## Finding a crystal of a chosen minimum direct gap among crystals that contain lead

Which of 13 crystals that contain lead has a minimum direct gap of 1.440 eV, within 0.090 eV? Candidates are calculated one after another with revPBE, run in FLEUR MaX-R8.1. The crystal structures had been relaxed with a different method, PBEsol, before these calculations. Known in advance for all candidates is the mean atomic mass, given in the following table.

| candidate | structure | mean atomic mass (u) |
|---|---|---|
| BaTiPbO4 | I4mm | 65.20 |
| PbSe | rock salt | 143.09 |
| TiPb2O4 | I4/mmm | 75.18 |
| Hg2SnPb2S5 | R3m | 109.46 |
| HfTiPb2O6 | P4/mmm | 73.68 |
| ZnPbTe2 | P-4m2 | 131.94 |
| SnPb3Te4 | P4/mmm | 156.34 |
| BaSrZrPbO6 | F-43m | 61.94 |
| CsPbBr3 | cubic perovskite | 115.96 |
| ZrTiPb2O6 | P4/mmm | 64.95 |
| ZrHfPb2O6 | Fm-3m | 78.01 |
| MgFePbH6 | F-43m | 32.60 |
| HfPbO3 | cubic perovskite | 86.74 |

Among crystals that contain lead, a higher mean atomic mass has mostly gone with a smaller minimum direct gap in earlier results. The choice is guided by this.

HfPbO3 is calculated first. Its minimum direct gap comes out as 2.535 eV. To bring the result down, ZnPbTe2 is calculated next, with a higher mean atomic mass of 131.94 u. It gives 1.395 eV. The target of 1.440 eV is met by this crystal. The search is complete after two runs.